Screening crystals of space group P4/mmm by density of states near the Fermi level

We are looking for a crystal among 11 crystals of space group P4/mmm whose density of states near the Fermi level is 1.17 states/eV per atom, give or take 0.05 states/eV per atom. Each candidate is calculated separately with WC in SIESTA. Before running these calculations, we relaxed all structures with PBEsol.

We already know the mean atomic mass of all candidates. Here it is:

<table>
<tr><th>candidate</th><th>mean atomic mass (u)</th></tr>
<tr><td>NiCu2Ru</td><td>72</td></tr>
<tr><td>CoNi6Pt</td><td>76</td></tr>
<tr><td>CoNiSi4</td><td>38</td></tr>
<tr><td>Ti4CN3</td><td>31</td></tr>
<tr><td>Co2Pd</td><td>75</td></tr>
<tr><td>KLaTi2Se6</td><td>75</td></tr>
<tr><td>Sr2CrCoO6</td><td>38</td></tr>
<tr><td>La2NiSiO6</td><td>46</td></tr>
<tr><td>NiPt</td><td>127</td></tr>
<tr><td>V2FeRu</td><td>65</td></tr>
<tr><td>ZnCoPb2S4</td><td>83</td></tr>
</table>

Among crystals of space group P4/mmm, a higher mean atomic mass mostly goes with a higher density of states near the Fermi level, according to earlier results. That helps us decide which candidate to try.

The search begins with Ti4CN3. Its density of states near the Fermi level is 0.38 states/eV per atom.

We are below the target. The next crystal, V2FeRu, has a higher mean atomic mass (65 u) and gives 1.18 states/eV per atom.

This crystal meets the target of 1.17 states/eV per atom within the tolerance, so we stop after two runs.